The aim was to find the strain along [0001] under uniaxial stress at which Co5Pd3 (P-6m2) has a mean nearest-neighbour distance of 2.5440 Å, to within 0.0008 Å, using MEAM calculations in LAMMPS. The available runs are restricted to -0.5, 0, +0.5 and +1 %, and intermediate settings were not computed.

The first run, at 0 %, gives 2.5336 Å. The value so far is too low, and since stretching a crystal usually moves its atoms apart, the next run moved to +1 %, which gave 2.5438 Å. This is within the tolerance, which ends the search after two runs.